At which biaxial strain in the (0001) plane does the maximum zone-centre phonon frequency without LO shift of MoTeSe (P-6m2) come to 332.8 cm⁻¹, within 0.8 cm⁻¹? To answer this, rev-vdW-DF2 calculations are run in Quantum ESPRESSO at several settings. Runs are available only at the following settings: -2, -1, 0, +1 and +2 %.

A first run is made at −2 %. It gives 336.7 cm⁻¹.

Because the first run was made at an extreme setting and came out too high, every remaining choice lies on one side of it. The workflow therefore moves to −1 %, and this run returns 333.0 cm⁻¹. With this result inside the tolerance, the workflow stops, having used two runs in total.